Goal: find among 9 crystals of three elements one with a band gap of 0.91 eV within 0.10 eV. Candidates are calculated one after another using r2SCAN in VASP 6.6.1. Before these calculations, the geometries were relaxed with PBEsol. Already available for all candidates: the mean atomic mass.

```json
[
  {"candidate": "LaCrGe3 (P6_3/mmc)", "mean atomic mass (u)": 81.8},
  {"candidate": "InBN2 (P3m1)", "mean atomic mass (u)": 38.4},
  {"candidate": "Si3Ge3N8 (C2)", "mean atomic mass (u)": 29.6},
  {"candidate": "Si4SnC5 (I-4)", "mean atomic mass (u)": 29.1},
  {"candidate": "CaMgGe (half-Heusler)", "mean atomic mass (u)": 45.7},
  {"candidate": "CdSO4 (Cmcm)", "mean atomic mass (u)": 34.7},
  {"candidate": "Ge2SnC (P-4m2)", "mean atomic mass (u)": 69.0},
  {"candidate": "Zr3SiO8 (C2/m)", "mean atomic mass (u)": 35.8},
  {"candidate": "NiCu8Sb3 (I-4m2)", "mean atomic mass (u)": 77.7}
]
```

Known trend for crystals of three elements: as mean atomic mass rises, band gap mostly falls. The choice of candidates follows this.

1. The first candidate is CdSO4. Its band gap comes out as 3.77 eV.
2. That is too high. Next comes a crystal with a higher mean atomic mass: Ge2SnC, at 69.0 u. It gives 0.00 eV.
3. The result is below the target. CaMgGe has a lower mean atomic mass (45.7 u) and is tried next. It gives 0.94 eV.

This is the crystal the search was for. The search ends.